For SiO2 (C222_1), the biaxial strain in the (001) plane is sought at which the minimum direct gap comes to 5.78 eV, with a tolerance of 0.01 eV. Each run uses PW91 as implemented in Quantum ESPRESSO. The crystal structures had been relaxed beforehand with PBEsol. The available runs are restricted to the settings -2, -1, 0, +1 and +2 %.

At 0 %, the first run yields 5.70 eV.

The result lies below the target. To establish the direction, a second calculation is carried out at +2 %, which yields 5.62 eV.

A straight line through the last two runs reaches the target at about -2.0 %. The nearest available setting is -2 %, which gives 5.78 eV.

This lies within the tolerance, and the search is complete after three runs.